At which pressure does the density of Si2N2O (Cmc2_1) come to 2.76 g/cm³, within 0.01 g/cm³? Calculations with PET-OMat-S in UPET are used to answer this. The available settings were limited to 0, 1.5, 3 and 6 GPa.

Starting at 6 GPa, the calculation gives 2.89 g/cm³. The value so far is too high. Since pressure raises the density, the next setting is 1.5 GPa, which gives 2.77 g/cm³. With this value inside the tolerance, the search stops after two runs.